The target was a Fermi velocity of 3.309 ×10⁵ m/s for Co2Ir (CdI2 type), with a tolerance of 0.006 ×10⁵ m/s, and the setting to find was the pressure. All runs used PBEsol in GPAW 26.7.0. Only the settings 0, 5, 10 and 20 GPa were available for runs, so I could not check anything in between.

The starting point was 0 GPa, and the run there gave 3.194 ×10⁵ m/s.

The result from the first run, made at an end setting, was too low. Because no setting existed past that end, the search could only continue in one direction, and 10 GPa gave 3.265 ×10⁵ m/s.

The last two runs, joined by a straight line, pointed to about 16.2 GPa. The closest setting I could use was 20 GPa, and it gave 3.307 ×10⁵ m/s.

With that run inside the tolerance, the search was complete after three runs.

For reference, these were all the runs, in the order they were done:

```
pressure (GPa),mean Fermi velocity (×10⁵ m/s)
0,3.194
10,3.265
20,3.307
```